For Co4Ni2Ru (Cm), the biaxial strain in the (010) plane giving a mean nearest-neighbour distance of 2.4063 Å within 0.0030 Å is searched for, using PBEsol as implemented in VASP. The settings considered here are restricted to -1.6, -0.8, 0, +0.8 and +1.6 %.

The first run, at 0 %, yields 2.4315 Å.

It is known that stretching a crystal usually moves its atoms apart. With the current value too high, the calculation was therefore repeated at −1.6 %, which yielded 2.4000 Å.

The results at −1.6 % and 0 % enclose the target. A run at −0.8 %, between the two, gives 2.4160 Å.

None of the available settings reproduces 2.4063 Å within the tolerance. It lies between the values for the adjacent settings −1.6 % and −0.8 %, of which −1.6 % is the closer, with 2.4000 Å. A straight line through both results reaches the target at approximately −1.29 %.

For reference, the runs discussed above are collected in the table below in the sequence in which they were carried out.

\begin{tabular}{lr}
\hline
strain (\%) & mean nearest-neighbour distance (Å) \\
\hline
0 & 2.4315 \\
-1.6 & 2.4000 \\
-0.8 & 2.4160 \\
\hline
\end{tabular}